### Screening films that contain iodine for a specified electron affinity

The question in this section is which of 11 films that contain iodine has an electron affinity of 2.63 eV, to within 0.10 eV. The electron affinity was calculated one candidate at a time with PBE in VASP 6.6.1.

For each of the candidates, the band gap is known from previous calculations. These values are given below.

| candidate | crystal structure | film | band gap (eV) |
|---|---|---|---|
| Cs2SnI4Br2(101) | I4/mmm | 13.6 Å | 0.665 |
| Cs2KI3(001) | – | 11 Å, Cs at the surface | 3.824 |
| LiPbIO(010) | C2/m | 8.1 Å | 2.715 |
| SrI2(001) | Pnma | 17.0 Å | 2.886 |
| Na5I2Cl3(100) | C2/m | 6.1 Å | 3.134 |
| Cs2SnI6(111) | Fm-3m | 7.0 Å | 0.713 |
| Cs2RbNaI4(11-20) | – | 11 Å, Na at the surface | 3.354 |
| NaCaLaI6(11-20) | P312 | 15.9 Å | 2.525 |
| LiBiI4(110) | Imma | 9.4 Å | 1.849 |
| Cu2HgI4(101) | I-42m | 11.1 Å | 0.952 |
| Li2HIO(001) | Pnma | 9.9 Å | 3.730 |

For films that contain iodine, earlier results suggest that a larger band gap usually goes with a smaller electron affinity. This trend helped to decide which candidate to try next. First, LiBiI4(110) was calculated, and the result is 4.38 eV. The value is above the target, so the next candidate has a larger band gap. This is Cs2RbNaI4(11-20) (3.354 eV), which gives 2.04 eV. Based on a straight line through the last two results, the band gap needed is about 2.975 eV. The closest remaining candidate is SrI2(001) (2.886 eV), giving 3.03 eV. A linear estimate based on the last two results suggests a band gap of about 3.075 eV. Of the remaining crystals, Na5I2Cl3(100) (3.134 eV) lies nearest to this, and its result is 2.59 eV. As this falls within the tolerance, this crystal is the one sought, and no further crystals were examined.